The goal is the pressure at which Li3Ag2F5 (I4/mmm) has a lattice parameter c of 23.226 Å, to within 0.003 Å. Each run uses LDA in SIESTA. The choice of setting is limited to 0, 1.5, 3, 4.5 and 6 GPa.

The first run, at 4.5 GPa, gives 23.204 Å. Current value: too low. Because pressure usually shortens the lattice parameters, we move to 3 GPa. Result: 23.227 Å. The target is 23.226 Å, and this result lies within the tolerance. We stop here. By interpolation, the exact target of 23.226 Å lies at about 3.07 GPa.